Runs with PBE in CP2K are used to find the thickness of a film with (0001) faces at which the electron affinity of In2O3 (R-3c) equals 5.263 eV within 0.001 eV. Calculations are available only at the following settings: 7.3, 9.7, 12.1 and 14.6 Å.

We start at 9.7 Å and obtain 5.267 eV.

The result exceeds the target. A second run at 12.1 Å, needed to find the direction, yields 5.275 eV.

That moved away from the target. A run on the other side, at 7.3 Å, gives 5.264 eV.

The result is close enough to the target of 5.263 eV, and the search stops here.